# Finding a target Young's modulus within crystals that contain indium

Which of 15 crystals that contain indium has a Young's modulus of 359.09 GPa, within 6.00 GPa? The Young's modulus is calculated for one candidate at a time with PET-OMAD-S in UPET 0.3.1.

The table below lists the formation energy of the candidates, as obtained in earlier calculations.

| candidate | structure | formation energy (eV/atom) |
|---|---|---|
| Sc4Al3InN8 | P2/m | -1.4003 |
| Ca4InAuN2 | Amm2 | -0.7927 |
| AlGaIn6Sb4As4 | Pm | -0.1404 |
| In5SbAs4 | Imm2 | -0.1648 |
| InSb7 | Im-3m | 0.1471 |
| Ga3InSbAs2P | Pm | -0.2039 |
| Al2In2SbAs2P | C2 | -0.2636 |
| Al2InAs2P | I-4m2 | -0.3748 |
| Al3Ga3In2As6N2 | C2 | -0.3018 |
| Al3InAs2N2 | P-4m2 | -0.5414 |
| InAlN2 | Pmn2_1 | -0.6935 |
| In5Sb4As | R3m | -0.0860 |
| GaInS2 | P4/mmm | -0.4297 |
| Ga2In3As4P | Imm2 | -0.2302 |
| In2CdSnAs3P | P1 | -0.1342 |

The choice of the next candidate follows a tendency seen in earlier results for crystals that contain indium, where a higher formation energy mostly goes with a lower Young's modulus. The first candidate is Ga3InSbAs2P, with a Young's modulus of 79.37 GPa. Because this is too low, the search moves to Sc4Al3InN8, a crystal with a lower formation energy of -1.4003 eV/atom. Its result is 359.54 GPa. This crystal matches the target of 359.09 GPa within the tolerance and is the one that was looked for.